The question here is which of 13 crystals of space group C2 that contain oxygen has a density of 6.560 g/cm³, within 0.200 g/cm³. The density is calculated for one candidate at a time with PBE in Quantum ESPRESSO. For all candidates the mean atomic mass is known in advance, as the following table shows.

```
candidate	mean atomic mass (u)
Sc2TaNbO8	40.98
TiGe2O6	32.12
Nb2ZnCdO7	43.24
TiSi2O6	22.23
ScInSi2O7	29.81
CsTlBi2O4	102.41
LiAlSiGeO6	23.06
Li4IrRuO6	34.75
Ti3Se2O4	40.62
K4IrRuO6	45.47
Na4IrRuO6	40.10
V2AuRuO7	46.54
Li4SiCO6	13.65
```

The choice is guided by earlier results for crystals of space group C2 that contain oxygen, where the density is mostly higher when the mean atomic mass is higher. Beginning with Ti3Se2O4, the workflow obtains a density of 2.667 g/cm³. The result falls short of the target, so the search moves to V2AuRuO7, whose mean atomic mass of 46.54 u is higher. It gives 5.857 g/cm³. This is too low, so the next candidate should have a higher mean atomic mass. The choice is CsTlBi2O4, whose mean atomic mass is 102.41 u, and it gives 6.505 g/cm³. With this value the crystal meets the requirement, and no further candidates need to be calculated.